To answer at which pressure the lattice parameter a of Si5Ge4Sn3C4 (P3m1) reaches 3.5014 Å within 0.0060 Å, runs with PET-OMAD-S in UPET are carried out. Within this work, runs are possible at 0, 2.5, 5, 7.5 and 10 GPa and at no other settings.

Starting at 0 GPa, the calculation gives 3.6001 Å. It is known that pressure usually shortens the lattice parameters. With the present value too high, the next run therefore uses 2.5 GPa, which yields 3.5640 Å.

The last two runs, joined by a straight line, place the target at about 6.8 GPa. At 7.5 GPa, the nearest setting to that, the result is 3.5002 Å. Here the tolerance is met, and the search stops after three runs in total.

In the table below, the runs described above appear in the order in which they were carried out.

```
pressure (GPa)   a (Å)
0               3.6001
2.5             3.5640
7.5             3.5002
```